**Screening films that contain manganese by net spin moment per atom**

The search asks which of 13 films that contain manganese has a net spin moment per atom of 1.5 μB, within 0.1 μB. The net spin moment per atom is calculated with PBEsol in VASP, one candidate at a time. Structural relaxation was done in a separate, earlier step with PBE, and the values here were computed on the resulting structures. The table below shows the density of states near the Fermi level of every candidate, as known from earlier calculations.

```
candidate      crystal structure    film  DOS within 0.2 eV of the Fermi level (states/eV per atom)
MnP(001)                    Pnma   8.8 Å                                                       0.66
CsMn2P2(101)              I4/mmm  11.1 Å                                                       0.59
Mn2SiGe(001)                P2_1  13.8 Å                                                       0.76
MnAlNiPd(110)               P4mm   8.3 Å                                                       0.47
MnNi2Ge2(001)               Cmcm  14.9 Å                                                       0.58
YMnAs2(100)               P4/nmm   7.7 Å                                                       0.62
MnNi2Ge(110)             Heusler   8.2 Å                                                       0.67
MnO2(100)                 rutile   8.9 Å                                                       0.30
Mn2ZnAl(110)              P4/mmm   7.7 Å                                                       0.89
MnPt3(111)            Cu3Au type  11.3 Å                                                       0.93
Mn3Sn(0001)             P6_3/mmc   8.6 Å                                                       1.12
Mn2As(001)                P4/nmm   6.3 Å                                                       1.23
MnFeCo2(010)                Immm   8.1 Å                                                       1.01
```

Among films that contain manganese, earlier results indicate that a higher density of states near the Fermi level mostly goes with a larger net spin moment per atom, so the search was steered by the density of states near the Fermi level of each candidate. The search starts with CsMn2P2(101), whose net spin moment per atom comes out at 0.9 μB. The result is too low. A crystal with a higher density of states near the Fermi level is chosen next, namely Mn2ZnAl(110), with 0.89 states/eV per atom, and the calculation gives 1.5 μB. The search ends with Mn2ZnAl(110), whose value of 1.5 μB meets the target after two runs in total.